At what biaxial strain in the (010) plane does Na2CaSnO4 (C2/m) attain a mean nearest-neighbour distance of 2.192 Å, to within 0.001 Å? Calculations with PBEsol in Quantum ESPRESSO 7.5 are used to answer this. Calculations are available only at the following settings: -1.6, -0.8, 0, +0.8 and +1.6 %.

The initial setting is 0 %. This gives 2.197 Å. So far the value is too high. It is known that stretching a crystal usually moves its atoms apart. The search therefore moves to -0.8 %, and the result is 2.192 Å. The result lies within the tolerance, so the search is concluded.